Goal: a density of 7.296 g/cm³, within 0.100 g/cm³, among 17 crystals that contain gallium. Method: vdW-DF-C09 in SIESTA 5.4.2, applied to one candidate after another.

For each candidate, the mean atomic mass is already known:

```
candidate           mean atomic mass (u)
GaInAs2 (P-4m2)                    83.60
Li2Ga2SiGe (P-4m2)                 42.34
Ga3InAs4 (P-43m)                   77.96
GaBSbN (R3m)                       54.08
VGaO4 (Cmmm)                       30.78
GaSb3Te5Se (Pm)                   115.20
GaInAg7Au (Pm)                    113.66
GaIn2AsP2 (I-4m2)                  72.71
HfAlGaMoO8 (Cm)                    41.59
Ga2InCu (P4/mmm)                   79.45
GaHO2 (R-3m)                       25.68
GaB3SbN3 (Pmm2)                    33.24
GaInSbAs (Pmm2)                    95.31
GaIn3SbP3 (Pm)                     78.61
Ga2Se3 (P-3m1)                     75.27
AlGa3AsN3 (P3m1)                   44.14
GaIn2Te4 (P3m1)                   115.68
```

The trend holds within crystals that contain gallium. Earlier results link a higher mean atomic mass to a higher density in most cases. So the mean atomic mass guides the choice.

Starting with GaBSbN, we obtain 5.842 g/cm³.

Too low. The next choice is Ga2InCu, whose mean atomic mass is higher, at 79.45 u. Its result is 7.351 g/cm³.

This is the crystal we were looking for. Its result matches the target, 7.296 g/cm³.